### Selection among crystals of space group C2/m by band gap

Among 12 crystals of space group C2/m, which one has a band gap of 0.88 eV, to within 0.09 eV? Candidates are calculated one after the other with LDA in CP2K. The geometries were taken from an earlier relaxation carried out with PBE+D3(BJ). The table below gives the known mean atomic mass of every candidate.

| candidate | mean atomic mass (u) |
|---|---|
| ZrTi2SnTe8 | 110.5 |
| YCl3 | 48.8 |
| AgSO3F | 34.5 |
| SiSn3S8 | 53.4 |
| Hg6Si2O7 | 91.4 |
| AlB3P4 | 22.9 |
| GaSbTeSe2 | 95.4 |
| BiSbTe3 | 142.7 |
| VSnSe4 | 80.9 |
| Zr2Cd2P3Cl3 | 60.7 |
| As2Se3 | 77.4 |
| ZrSn2S6 | 57.9 |

For crystals of space group C2/m, previous results indicate that the band gap is mostly smaller where the mean atomic mass is higher. The next candidate is chosen on this basis.

The first calculation is carried out for AgSO3F and yields a band gap of 2.33 eV.

Being above the target, this result points to a crystal with a higher mean atomic mass. As2Se3, whose mean atomic mass is 77.4 u, gives 0.45 eV.

From the last two results, a linear estimate indicates a mean atomic mass of approximately 67.6 u. The next candidate is therefore Zr2Cd2P3Cl3 (60.7 u), with the result 0.68 eV.

The straight line through the two latest results reaches the target at a mean atomic mass near 46.2 u. YCl3, whose mean atomic mass of 48.8 u is the closest among those left, gives 4.27 eV.

A linear estimate from the two most recent results puts the target near a mean atomic mass of 60.0 u. The nearest remaining candidate is ZrSn2S6 (57.9 u), which yields 0.20 eV.

Fitting a straight line to the last two points gives a mean atomic mass of roughly 56.4 u for the target. Among the candidates left, SiSn3S8, with 53.4 u, is closest. Its result is 0.86 eV.

With this result the search is complete after six runs. The crystal matches 0.88 eV within the tolerance.